We have 9 crystals of space group Pna2_1 and want the one whose effective hole mass is 0.4 mₑ, give or take 0.1 mₑ. Each candidate is calculated separately with r2SCAN in VASP. Here are the minimum direct gaps of the candidates, taken from calculations done before:

```
candidate,minimum direct gap (eV)
LiInSe2,2.19
MgGeN2,3.33
MgGeAs2,1.27
CdP2,1.95
MgGeP2,1.93
MgGeSb2,0.74
Sc2O3,4.80
MnSiN2,2.71
ZnGeN2,2.30
```

Earlier results for crystals of space group Pna2_1 show that those with a larger minimum direct gap mostly have a larger effective hole mass. That is a useful guide when choosing the next candidate.

The first candidate is MgGeSb2, and its effective hole mass comes out at 0.2 mₑ. We are below the target, so I chose MgGeAs2, which has a larger minimum direct gap (1.27 eV). The calculation gives 0.2 mₑ. To bring the value up, the next candidate needs a larger minimum direct gap. That is MgGeP2, with 1.93 eV, which gives 0.4 mₑ. So this crystal is the one, found after three runs.